Which share of Zr replaced by Hf yields a mean nearest-neighbour distance of 2.0084 Å (within 0.0005 Å) for ZrZnO3 (R3c)? We answer with PBEsol calculations in VASP. Only 0, 25, 50, 75 and 100 % are available as settings for the runs.

The first run, at 50 %, gives 2.0068 Å.

This falls short of the target, and one point cannot tell the direction. A second run at 25 % gives 2.0094 Å. Between the neighbouring settings 25 % and 50 % the result passes the target 2.0084 Å, but neither run lands within the tolerance. Of the two, 25 % gives the closer value, 2.0094 Å. Interpolating linearly, we place the target at roughly 35 %.